Target: an elastic constant C11 of 286.0 GPa, tolerance 7.0 GPa, among 11 crystals of space group R-3. The calculations use SevenNet-l3i5 in SevenNet and treat one candidate at a time.

The formation energy of each candidate is known from earlier calculations and appears below.

```
candidate      formation energy (eV/atom)
Na2Ca6BiSbO12                     -2.2596
Zr3Hf3AlGe                        -0.3261
Li2TaNbO6                         -2.5739
Li2TaNbS6                         -0.9355
CoCu5Sn6                          -0.0263
Li2TaNbSe6                        -0.7761
Lu6AlGaO12                        -3.3776
La2TiSnO6                         -2.7948
CuGeO3                            -1.1141
Al3GaSe6                          -0.6774
Li2NbBiO6                         -1.8153
```

In crystals of space group R-3, a higher formation energy usually comes with a lower elastic constant C11, according to earlier results. The search relies on this.

1. The candidate Li2TaNbSe6 goes first and gives 69.5 GPa.
2. That is too low, so the next candidate has a lower formation energy: Lu6AlGaO12, at -3.3776 eV/atom. It gives 282.5 GPa.

This crystal meets the target of 286.0 GPa. The search ends after two runs.